The task is to find one of 9 crystals that contain bismuth whose effective hole mass is 1.1 mₑ, within 0.1 mₑ. The effective hole mass is obtained from calculations with PBE in VASP, made for a single candidate at a time. It should be said that the structures were not relaxed in these calculations but had been relaxed beforehand with PBEsol.

The band gap of each candidate is already known from earlier calculations and is listed in the following table.

```json
[
  {"candidate": "GaInBi2O6", "structure": "P-6m2", "band gap (eV)": 1.36},
  {"candidate": "AgBiTeSe", "structure": "R3m", "band gap (eV)": 0.57},
  {"candidate": "LaAl2BiO6", "structure": "P4_2/mcm", "band gap (eV)": 2.93},
  {"candidate": "NbBiO4", "structure": "Cmmm", "band gap (eV)": 1.28},
  {"candidate": "Al2Ga2BiAs3", "structure": "Fmm2", "band gap (eV)": 0.32},
  {"candidate": "NbBiO4", "structure": "P-4m2", "band gap (eV)": 0.59},
  {"candidate": "Ca4BiSbO", "structure": "I4mm", "band gap (eV)": 0.83},
  {"candidate": "BaCaMg4Bi4", "structure": "P2/m", "band gap (eV)": 0.45},
  {"candidate": "LaAl2BiO6", "structure": "P4/nbm", "band gap (eV)": 2.99}
]
```

For crystals that contain bismuth, earlier results suggest a simple guide: a larger band gap usually comes with a larger effective hole mass. The choice of candidates follows this rule. The first candidate is NbBiO4 (Cmmm), whose effective hole mass comes out as 0.3 mₑ. The value is below the target, and the next candidate is therefore LaAl2BiO6 (P4_2/mcm), whose band gap of 2.93 eV is larger. Its result is 1.1 mₑ. This is the crystal that was sought, and the search ends here.